Problem: which of 11 crystals that contain oxygen has an elastic constant C11 of 234.80 GPa, within 10.00 GPa? We calculate the elastic constant C11 one candidate at a time, with PBEsol in VASP 6.6.1. We already know the formation energy for every candidate from earlier calculations. They are collected in the following table.

```
candidate,structure,formation energy (eV/atom)
ZrSiO4,I-4m2,-2.98
MgNi3O4,Pm-3m,-1.25
YInCd2O5,P6_3/mmc,-1.92
Sr3ZnO4,Pm-3m,-2.29
CdO,zinc blende,-1.01
LiCu3O2,R-3m,-0.76
BaSrNb2O6,Fm-3m,-2.99
TiO2,Fd-3m,-3.05
ZrCO4,I4_1/amd,-2.40
TiO2,Pa-3,-2.95
NaCdO2,P4/mmm,-0.93
```

We can use a trend found in earlier results for crystals that contain oxygen. In these crystals, the elastic constant C11 is mostly lower where the formation energy is higher. That guides our choice. A first calculation for TiO2 (Pa-3) yields an elastic constant C11 of 430.34 GPa. The last result lies above the target. We pick MgNi3O4, since its formation energy of -1.25 eV/atom is higher. Its result is 330.04 GPa. This is too high. So we choose a crystal with a higher formation energy: LiCu3O2, with -0.76 eV/atom. It gives 109.81 GPa. A straight line through the last two results puts the target at a formation energy of about -1.04 eV/atom. Of the remaining crystals, CdO comes nearest, with -1.01 eV/atom. It gives 113.30 GPa. Consider the range that the search rule and the earlier results allow. The wanted formation energy lies between -1.25 eV/atom and -1.01 eV/atom. We check the untried candidates against this range. None of them falls inside it. The best result remains 330.04 GPa, obtained for MgNi3O4.